Target: a density of 6.509 g/cm³ for MgTiPtO4 (Imma), within 0.005 g/cm³. Setting varied: strain along [001] under uniaxial stress. Method: MACE-MPA-0 in MACE 0.3.16. Values are available at -2, -1, 0, +1 and +2 %. Other settings have no entries.

The search begins at 0 %, with a result of 6.482 g/cm³.

So far the result is too low. We know that stretching a crystal usually lowers its density. This points to -2 %, which gives 6.537 g/cm³.

The last two runs give a linear estimate of about -1.0 %. The next run is at -1 %, the nearest available setting. It gives 6.510 g/cm³.

The result is within the tolerance, so no further run is needed.